The question here is which of 13 crystals that contain copper has a density of 14.53 g/cm³, within 0.20 g/cm³. The density is calculated with EAM in LAMMPS, one candidate at a time.

We already know the mean atomic mass of all the candidates. They are listed here:

```
candidate     structure  mean atomic mass (u)
NiCu6Pt          P4/mmm                  79.4
Cu3Ag2             R-3m                  81.3
FeCo3Cu3W         P-4m2                  75.9
NiCu2Ag           P-3m1                  73.4
CuW           CsCl type                 123.7
Co2NiCu2           Imm2                  60.7
Fe8Ni3Cu          P-3m1                  57.2
NiCu7             Fm-3m                  62.9
CoCu3              R-3m                  62.4
CoNi2Cu2         I4/mmm                  60.7
Co2CuPt              Cm                  94.1
CoNi2Cu            R-3m                  60.0
CuAgPt     half-Heusler                 122.2
```

The choice was guided by earlier results for crystals that contain copper, where those with a higher mean atomic mass mostly had a higher density.

The first calculation, for Co2NiCu2, gave 8.91 g/cm³. The result lies below the target. The next candidate was CuAgPt, with a higher mean atomic mass of 122.2 u, and it gave 12.74 g/cm³. That is too low, so the next candidate has a higher mean atomic mass: CuW, with 123.7 u. It gave 14.64 g/cm³. That matches the target of 14.53 g/cm³ within the tolerance, so this is the crystal I was looking for. It took three runs to find it.